Calculations with rev-vdW-DF2 in Quantum ESPRESSO 7.5 determine the pressure at which the lattice parameter a of Si3GeC4 (Pmm2) comes to 2.584 Å, within 0.001 Å. Runs are available only at 0, 1, 2 and 4 GPa.

At 0 GPa, the first result is 2.606 Å.

It is known that pressure usually shortens the lattice parameters. The value so far being too high, 1 GPa was chosen next and gave 2.600 Å.

A linear estimate points to roughly 3.7 GPa, so the next run is at the nearest setting, 4 GPa. It gives 2.584 Å.

The value is close enough to the target, so no further run is needed. The search took three runs.